### Using pressure to steer AlBiO3 (cubic perovskite) toward a chosen mean nearest-neighbour distance

Target: a mean nearest-neighbour distance of 2.036 Å for AlBiO3 (cubic perovskite), with a tolerance of 0.002 Å. The setting to vary is the pressure, and the calculations use r2SCAN+SOC in the unnamed code. The settings available for the runs are 0, 2.5, 5 and 10 GPa, and no others.

The search opens with a run at 2.5 GPa, which gives 2.028 Å.

Our value is too low, and pressure usually brings the atoms closer together. The search therefore moves to 0 GPa, where we get 2.036 Å.

The value lies within the tolerance of the target, so no further runs are needed.